Matching a target volume per atom within a set of crystals of space group R3

In this exercise, we search 10 crystals of space group R3 for one with a volume per atom of 15.873 Å³, to within 0.200 Å³. Each candidate is calculated separately with MACE-MPA-0+D3(BJ) in MACE 0.3.16. For every candidate, the mean atomic mass is known in advance. Here are the values:

```
candidate  mean atomic mass (u)
Ga3InO6                   42.00
LiNb2AgO6                 39.66
MgZnSi2O6                 24.18
SnPbBi2O6                 83.99
Ti2AlCuO6                 28.23
Li2TaAsO6                 36.57
YScAl2O6                  28.38
MgZn5O6                   37.27
GaBi3O6                   79.27
HfPbBi2O6                 89.96
```

For crystals of space group R3, a higher mean atomic mass mostly goes with a larger volume per atom, according to earlier results. This helps us decide which candidate to try. First we calculate MgZnSi2O6 and obtain 8.969 Å³. We need a higher result, which points to a higher mean atomic mass. HfPbBi2O6, with 89.96 u, gives 15.708 Å³. This lies within the tolerance of the target, so we have found our crystal.